The task is to find, among 12 crystals that contain cadmium, a crystal whose minimum direct gap is 1.046 eV within 0.060 eV. Each candidate is calculated in turn with PBEsol, using the unnamed plane-wave code. Before the search, the volume per atom of each candidate is known from previous calculations, as listed below.

| candidate | structure | volume per atom (Å³) |
|---|---|---|
| MgZn2CdS4 | P3m1 | 21.353 |
| ZnCd3SeS3 | R3m | 24.008 |
| Ga2CdO4 | I-4 | 14.287 |
| MgCd3S4 | I-42m | 24.127 |
| CdCu2SiSe2S2 | Fmm2 | 20.212 |
| MgCd4Te4Se | R3m | 32.742 |
| Mg2ZnCdSe4 | P3m1 | 25.684 |
| K2ZnCdP2 | P-6m2 | 25.596 |
| Zn3CdSiSnO8 | R3m | 11.181 |
| ZnCdGe2O6 | R3 | 10.633 |
| Zn3CdSeS3 | R3m | 21.257 |
| ZnCd4Te4Se | R3m | 31.638 |

Among crystals that contain cadmium, a larger volume per atom mostly goes with a smaller minimum direct gap, as earlier results show. The search uses this to pick candidates.

1. For the first candidate, Ga2CdO4, the result is 1.774 eV.
2. This is too high, so the next candidate has a larger volume per atom: ZnCd3SeS3, at 24.008 Å³. It gives 1.007 eV.

ZnCd3SeS3 reaches the target, at 1.007 eV, after two runs in total.